This experiment searches 10 crystals that contain sulfur for an effective hole mass of 3.430 mₑ, with a tolerance of 0.080 mₑ. The effective hole mass of each candidate is obtained separately with r2SCAN+D4 in the unnamed code. The table below lists the band gap of each candidate, taken from earlier calculations.

```
candidate          band gap (eV)
H4CSN2 (P2_1/c)              4.7
Mg5SeS4 (R3m)                3.5
SeC2S2N2 (Pnma)              2.4
Bi4SeS5 (Pm)                 1.0
Zn2AlAgS4 (I-42m)            2.5
H2C4SN (P2_1/c)              3.1
HC5SIO (P2_1/c)              1.2
In4Se3S (P3m1)               0.9
Bi2TeSeS (R3m)               1.3
K3SI (R3)                    2.2
```

Among crystals that contain sulfur, earlier calculations indicate that a larger band gap usually goes with a larger effective hole mass, and the search is guided accordingly. K3SI is calculated first, giving an effective hole mass of 1.718 mₑ. Too low. Moving to a larger band gap, the search takes H4CSN2, whose band gap is 4.7 eV, and obtains 3.451 mₑ. This crystal meets the target of 3.430 mₑ, which concludes the search after two runs.